Task: find the biaxial strain in the (001) plane at which the band gap of SiC (zinc blende) reaches 2.03 eV within 0.02 eV, using G0W0@PBE calculations in VASP. Each structure was first relaxed with PBEsol. Runs are possible only at -3.6, -2.4, -1.2 and 0 %.

First, at -2.4 %, the result is 1.98 eV.

Too low, and one run shows no direction, so a second run follows at -3.6 %: 1.85 eV.

Wrong direction, so the next run goes to the other side, at 0 %: 2.22 eV.

The results at -2.4 % and 0 % bracket the target, so -1.2 % is tried next: 2.10 eV.

The target 2.03 eV lies between the results for -2.4 % and -1.2 %, but neither is within the tolerance. Closest is -2.4 %, with 1.98 eV. A straight line between the two reaches the target at about -1.9 %.